The question is which biaxial strain in the (001) plane brings the in-plane stress of ZrHfO4 (Pc) to -5.631 GPa, within 1.000 GPa. Calculations with PET-OMat-S+D3(BJ) in UPET answer it. Runs are possible only at -3, -1.5, +1.5 and +3 %.

First setting: +3 %. Result: 11.167 GPa. So far the result is too high. Since more stretching needs more tensile stress, the next setting is -1.5 %. It gave -5.854 GPa. The value falls inside the tolerance. The search took two runs in all. By interpolation, the setting for exactly -5.631 GPa is about -1.44 %.